A search for a target minimum direct gap of InAlSb2 (P-4m2) by adjusting the biaxial strain in the (001) plane

The aim is to find the biaxial strain in the (001) plane at which the minimum direct gap of InAlSb2 (P-4m2) reaches 0.85 eV, within 0.01 eV. Calculations with G0W0@PBE in VASP are used to answer this. Before these calculations, the structures were relaxed with a different method, PBE. The choice is limited to -2.25, -1.5, -0.75 and 0 %, because runs were possible only at these settings.

At 0 %, the first calculation gives 0.78 eV.

With the first run at the limit of the range and its value too low, only the settings on the far side were left to try. -1.5 % came next and gave 0.85 eV. This meets the target within the tolerance, which ended the search.